At which pressure does LiGaTe2 (I-42d) have a minimum direct gap of 2.592 eV, to within 0.010 eV? We address this with HSE06@PBE calculations in GPAW. Structural relaxation was done separately, using PBEsol. Runs were possible only at the settings 0, 0.5, 1 and 2 GPa.

The first run, at 2 GPa, gives 2.749 eV.

Since the first setting lies at one end of the range, a result that is too high leaves only one side open. The search moves to 0.5 GPa. This run gives 2.587 eV.

The result falls within the tolerance. In total, the search took two runs.

By interpolation, the setting for exactly 2.592 eV is about 0.546 GPa.